For CrGe2Se3 (Immm), the question is which share of Se replaced by S gives a mean nearest-neighbour distance of 2.6065 Å, to within 0.0060 Å. It is answered with PBEsol calculations in VASP. Calculations are restricted to 0, 33.3, 66.7 and 100 %, with no values in between.

A first run at 100 % yields 2.5452 Å. Because the opening run sat at an extreme of the range and fell short, the search can move in one direction only. 33.3 % is next and yields 2.6062 Å. The run at 33.3 % gives 2.6062 Å, which meets the target of 2.6065 Å.